The phonon-limited hole mobility at 300 K in the strained plane of AlAs (zinc blende) as a function of biaxial strain in the (110) plane

Calculations with PBEsol in Quantum ESPRESSO serve to find the biaxial strain in the (110) plane that brings the phonon-limited hole mobility at 300 K in the strained plane of AlAs (zinc blende) to 272.0 cm²/(V s), to within 30.0 cm²/(V s). Mobilities combine HSE06 bands (VASP) with GGA electron–phonon couplings (Quantum ESPRESSO). Calculations are available only at -0.75, 0, +0.75 and +1.5 %, so the answer must be chosen from these settings.

At 0 %, the starting point, the result is 187.7 cm²/(V s).

The value is below the target. As a single point gives no direction, the next run is at +0.75 %, which yields 150.3 cm²/(V s).

The last step went the wrong way, so the next run is on the other side, at -0.75 %. It gives 320.1 cm²/(V s).

The target of 272.0 cm²/(V s) falls between the results for the neighbouring settings -0.75 % and 0 %, yet both miss it by more than the tolerance. The nearest result is 320.1 cm²/(V s) for -0.75 %. Linear interpolation places the target at about -0.48 %.